### Selecting from crystals that contain zinc by Debye temperature

One at a time, 9 crystals that contain zinc are calculated with SevenNet-l3i5 in SevenNet until one has a Debye temperature of 375.1 K, within 7.0 K.

The table lists the mean nearest-neighbour distance of each candidate from earlier calculations.

```
candidate       structure  mean nearest-neighbour distance (Å)
ZnCu3O4             Pm-3m                                2.128
TiZn2GeO6              R3                                1.920
ZnCu2SiO4           P-3m1                                1.880
Mg2ZnCdO4            P4mm                                2.108
TaNb3Zn2Ge4Sb2       I4mm                                2.729
Sc2Zn3O6              R3m                                2.005
ZnCuSn2O4            P4mm                                2.075
MgZn3Se4            Pm-3m                                2.706
Mg2ZnCdS4          P4/mmm                                2.646
```

In earlier results for crystals that contain zinc, mean nearest-neighbour distance and Debye temperature mostly move in opposite directions, a larger mean nearest-neighbour distance coming with lower values of Debye temperature. The next candidate is chosen accordingly.

1. The first candidate is ZnCu2SiO4, with a Debye temperature of 385.7 K.
2. The value is too high, so TiZn2GeO6 is tried next for its larger mean nearest-neighbour distance of 1.920 Å. It gives 570.7 K.
3. Moving to TiZn2GeO6 took the result away from the target, so the mean nearest-neighbour distance is only a rough guide. The search goes on. The next candidate, Mg2ZnCdS4, has a larger mean nearest-neighbour distance of 2.646 Å, since the last result was too high. It gives 372.1 K.

This is the crystal that was looked for, and the search ends.